**Setting the shortest interatomic distance of CuScO2 (P6_3/mmc) by adjusting the uniaxial strain along z**

Here the goal is a shortest interatomic distance of 1.783 Å for CuScO2 (P6_3/mmc), within 0.002 Å, and the setting to vary is uniaxial strain along z. All runs use PBEsol in the unnamed plane-wave code. Keep in mind that calculations could only be done for -3, -2.25, -1.5, -0.75 and 0 %.

At 0 %, the first calculation comes out at 1.811 Å. Here the physics helps: stretching a crystal usually moves its atoms apart. With the current value too high, the search moves to -1.5 %, giving 1.792 Å. A straight line through the last two runs reaches the target at about -2.21 %. The nearest available setting is -2.25 %, which gives 1.783 Å. Close enough: the result is within tolerance, and three runs were needed in total.